# Single layers: selection of a crystal with a given electron affinity

For 11 single layers, the task is to find one whose electron affinity equals 5.928 eV within 0.100 eV, by calculating the electron affinity of single candidates in VASP with PBE+rVV10L. All structures were relaxed beforehand with PBE+D3(BJ), and these geometries were kept for the present calculations. For each candidate, the band gap has been obtained in earlier calculations. These values are listed here.

| candidate | band gap (eV) |
|---|---|
| Ti2SeS3 | 0.38 |
| PtSnSe4 | 0.78 |
| Bi2Se3 | 0.92 |
| WS3 | 1.14 |
| Sn3Se4S2 | 0.78 |
| NaBH4O4 | 4.60 |
| ZrHf2S6 | 1.14 |
| As2Se3 | 0.76 |
| SnSe2 | 0.75 |
| Sb2Se3 | 0.78 |
| SnO | 2.98 |

In earlier results for single layers, the band gap and the electron affinity mostly move in opposite directions: a larger band gap goes with a smaller electron affinity. This trend is used in selecting the next candidate. A first calculation for SnSe2 gave an electron affinity of 5.226 eV. Being below the target, the result points to a smaller band gap. For Ti2SeS3 (band gap 0.38 eV), the calculation gave 5.873 eV. The target of 5.928 eV is thereby met within the tolerance, and this crystal is identified as the one sought.